Dependence of the phonon-limited hole mobility at 300 K across the stress of MgZnSe2 (R-3m) on strain along [0001] under uniaxial stress

The aim is the strain along [0001] under uniaxial stress giving MgZnSe2 (R-3m) a phonon-limited hole mobility at 300 K across the stress of 9.40 cm²/(V s), within 0.50 cm²/(V s), found by PBEsol calculations in Quantum ESPRESSO 7.5. For the mobility, the bands were fitted to HSE06 in VASP, and the electron–phonon couplings come from a GGA in Quantum ESPRESSO. Results are available solely for -3.6, -2.4, -1.2 and 0 %.

The first run, at 0 %, gives 16.67 cm²/(V s).

A value above the target at the outermost setting leaves settings on one side only. The next, -2.4 %, yields 7.97 cm²/(V s).

The target lies between the results at -2.4 % and 0 %, so -1.2 % is tried next, giving 10.49 cm²/(V s).

Neither -2.4 % nor -1.2 %, adjacent among the available settings, gives a result within the tolerance of the target value, although the target of 9.40 cm²/(V s) lies between them. The best available is -1.2 %, at 10.49 cm²/(V s). The straight line joining the two results meets the target at about -1.7 %.